We search 11 crystals of four elements for a transverse speed of sound of 1.56 km/s, allowing a tolerance of 0.09 km/s. Each candidate is treated individually with the unnamed plane-wave code at the PBE level. The mean atomic mass of each candidate, already known, is listed below.

```
candidate   structure  mean atomic mass (u)
Y2Sc3In3N8       Pmm2                 48.07
NiSnPF         P4/mmm                 56.84
Zr4TeS3O4          R3                 54.39
K2TaVO6        P4/mmm                 40.61
LiInTeSe         P3m1                 82.08
K2OsMoO6       P4/mmm                 46.04
GaIn2SbAs2       P3m1                 95.16
Ba2SbPO6        Fm-3m                 52.34
HfCd2SnO6          R3                 61.80
Sc4SeS2O3          C2                 37.09
Zr2AsP3S12         Pm                 40.83
```

Earlier results for crystals of four elements show that those with a higher mean atomic mass mostly have a lower transverse speed of sound. This tendency guides the choice of candidates. Calculation of the transverse speed of sound of Zr4TeS3O4, the first candidate, gives 2.89 km/s. This result is too high, so a crystal with a higher mean atomic mass is chosen next: LiInTeSe, with a mean atomic mass of 82.08 u. It gives 1.53 km/s. Its result meets the target of 1.56 km/s, so this is the crystal that was looked for.